We search 10 crystals that contain molybdenum for a maximum zone-centre phonon frequency without LO shift of 828.9 cm⁻¹, within 20.0 cm⁻¹, and calculate the maximum zone-centre phonon frequency without LO shift for one candidate at a time with r2SCAN in VASP.

The following table gives the mean atomic mass for each candidate, which is known before the search.

```
candidate	structure	mean atomic mass (u)
AlMoN2	P-3m1	37.74
GaMoO4	Cmmm	38.28
ZrMoSi	Pnma	71.75
MoP	I4_1md	63.46
NbMo2	CdI2 type	94.94
MoP	WC type	63.46
MoSi3C4	P3m1	28.53
MoO2	rutile	42.65
TaW2Mo	F-43m	161.15
PdMoSi	half-Heusler	76.82
```

Among crystals that contain molybdenum, a higher mean atomic mass mostly goes with a lower maximum zone-centre phonon frequency without LO shift, according to earlier results. This guides which candidate I pick next. For the first candidate, MoP (WC type), we obtain 408.5 cm⁻¹. To raise the result, we look for a crystal with a lower mean atomic mass. MoSi3C4, at 28.53 u, gives 843.1 cm⁻¹. That is close enough to 828.9 cm⁻¹, and the search ends with this crystal.